Calculations with HSE06@PBE in GPAW 26.7.0, one candidate at a time, are used to find which of 10 films with (11-20) faces has an ionisation energy of 6.809 eV, within 0.100 eV. These calculations start from structures that had already been relaxed with PBEsol. From earlier calculations we already know the band gap of every candidate. These values are collected in the following table.

| candidate | crystal structure | film | band gap (eV) |
|---|---|---|---|
| MgZnO2(11-20) | R-3m | 7.5 Å | 2.623 |
| Ca2BrN(11-20) | R-3m | 7.3 Å | 2.133 |
| ZnHgS2(11-20) | P3m1 | 3.9 Å | 3.241 |
| ZnCdO2(11-20) | – | 8 Å, Cd at the surface | 2.110 |
| MgZnCd2S4(11-20) | P3m1 | 8.0 Å | 3.276 |
| GaBSbAs(11-20) | R3m | 7.7 Å | 1.158 |
| ZnCdSe2(11-20) | R3m | 8.3 Å | 2.473 |
| YHSe(11-20) | P-6m2 | 9.5 Å | 2.524 |
| GaSb(11-20) | wurtzite | 10.8 Å | 1.301 |
| K4HgP2(11-20) | R-3m | 5.6 Å | 1.107 |

We can be guided by a trend seen before in films with (11-20) faces: those with a larger band gap mostly have a higher ionisation energy.

We start with ZnCdSe2(11-20). The calculation gives 6.323 eV. The value falls short, which points to a crystal with a larger band gap. For YHSe(11-20) (band gap 2.524 eV) the calculation yields 5.250 eV. This goes against our rule of thumb: YHSe(11-20) lies further from the target. Clearly the band gap does not decide everything, and the search goes on. Since the value is too low, we look for a larger band gap. MgZnCd2S4(11-20), at 3.276 eV, gives 6.854 eV. We have found the crystal we were looking for, which ends the search.